The share of C replaced by N is sought at which the lattice parameter b of HfSi7C8 (Pm) reaches 3.160 Å, within 0.001 Å. This is answered by calculations with MACE-MPA-0 in MACE. Available settings: 0, 3.12, 6.25 and 12.5 %. No other settings can be run.

First, 0 % is tried. It gives 3.167 Å. Too high a value was returned by the first run. That run had been made at an extreme setting. For this reason the remaining candidates all lie on one side, and 6.25 % is taken next. The result is 3.154 Å.

The target is placed at about 3.4 % by a straight line through the last two runs. The run at 3.12 %, the nearest setting, gives 3.160 Å. The tolerance is met, so no further runs are needed.